Using optB86b-vdW in VASP, we calculate the mean nearest-neighbour distance of 8 crystals of space group P-6m2 that contain sulfur one at a time until one comes to 2.4771 Å, within 0.0080 Å. The table below lists the known mean atomic mass of each candidate.

| candidate | mean atomic mass (u) |
|---|---|
| NbWS4 | 67.50 |
| TiTeS | 69.18 |
| TaTeS | 113.54 |
| NbFeSe2S2 | 61.80 |
| Y2Te2S | 93.01 |
| WTeS | 114.50 |
| GaInS2 | 62.17 |
| NbTeS | 84.19 |

Previous results for crystals of space group P-6m2 that contain sulfur point to a simple trend, in which those with a higher mean atomic mass mostly also have a larger mean nearest-neighbour distance. The choice of candidates follows this trend. Our first choice is GaInS2. Its mean nearest-neighbour distance is 2.4476 Å. Too low, so we move to a higher mean atomic mass and try NbWS4 (67.50 u). Its result is 2.4490 Å. The result is below the target, so we pick a crystal with a higher mean atomic mass. TiTeS, at 69.18 u, gives 2.6214 Å. After three runs, the search stops without finding the crystal. The rule behind the search places its mean atomic mass between 67.50 u and 69.18 u, and no candidate left untried has a value there. The nearest we came was NbWS4, with 2.4490 Å.